### Tuning InN (zinc blende) to a wanted transverse strain by varying the strain along [111] under uniaxial stress

To find the strain along [111] under uniaxial stress that brings the transverse strain of InN (zinc blende) to 0.3 % (within 0.1 %), I ran a series of PET-OMat-S calculations with UPET. The settings available are -2, -1, +1 and +2 %. No other values can be run.

The run at +1 % is the starting point, and it yields -0.2 %. At this point the result is too low. The physics helps here: a crystal that is stretched in one direction usually shrinks across it. So -1 % is the sensible next step, and it returns 0.2 %. The result is within the tolerance around the target, which ends the search after two runs.